Finding the biaxial strain in the (0001) plane at which GaInP2 (R3m) reaches a target in-plane stress

The question addressed here is which biaxial strain in the (0001) plane brings the in-plane stress of GaInP2 (R3m) to 1.556 GPa, to within 0.300 GPa, and it is answered by a series of PBE calculations with VASP. Runs are available at -2, -1, +1 and +2 % and at no other setting.

We begin at −2 %, where the calculation yields −3.093 GPa. As the current result is too low and more stretching needs more tensile stress, the search continues on the side this indicates, with +1 %. That run gives 1.385 GPa. The target of 1.556 GPa is thus met within the tolerance, which concludes the search.